### Searching crystals that contain cobalt for a target elastic constant C11

Which of 9 crystals that contain cobalt has an elastic constant C11 of 181.17 GPa, within 6.00 GPa? The elastic constant C11 is calculated for one candidate at a time. The calculations use SevenNet-l3i5 in SevenNet 0.13.0. The table below shows the volume per atom for each candidate. These values come from earlier calculations.

| candidate | volume per atom (Å³) |
|---|---|
| CoMo2 (fluorite) | 15.82 |
| Co2NiRuSi8 (P4/mmm) | 13.46 |
| FeCo3 (Cu3Au type) | 11.17 |
| YCo3NiB (P6/mmm) | 12.38 |
| Zn5CoO6 (P3m1) | 12.41 |
| FeCo2Ni (I4/mmm) | 10.63 |
| Al8CoNi3 (P4/mmm) | 15.06 |
| Co2Cu (I4/mmm) | 11.40 |
| Co2Ni2Pt (R3m) | 12.07 |

The choice is guided by earlier results. In crystals that contain cobalt, the volume per atom and the elastic constant C11 mostly move in opposite directions. A larger volume per atom points to a lower elastic constant C11.

The first candidate is Co2Ni2Pt. Its elastic constant C11 comes out at 321.31 GPa. Too high. The next candidate needs a larger volume per atom. That is CoMo2, at 15.82 Å³. Its result is 173.06 GPa. A linear estimate from the last two results gives a volume per atom of about 15.61 Å³. Al8CoNi3 is nearest among those left. Its volume per atom is 15.06 Å³, and it gives 147.13 GPa. This step went the wrong way. Al8CoNi3 was chosen for its volume per atom, but the result moved away. The volume per atom alone does not decide. The search continues. Since the value falls short of the target, a candidate with a smaller volume per atom is chosen, namely Zn5CoO6 (12.41 Å³). The calculation yields 179.25 GPa. The search ends here. This crystal is the one sought.